Which biaxial strain in the (010) plane brings the strain normal to the plane of WMo3S8 (Pmm2) to 0.426 %? We accept anything within 0.080 %. To find out, we run PBE+D3(BJ) in VASP. Nothing between the listed points is computed. The available settings are -2.4, -1.2, +1.2 and +2.4 %.

First try: +2.4 %. That gives −0.776 %. Right now we are too low. From physics, a crystal that is stretched in a plane usually gets thinner across it. So the next run should use −1.2 %. That run gives 0.420 %. This is close enough to 0.426 %. We are done, after two runs.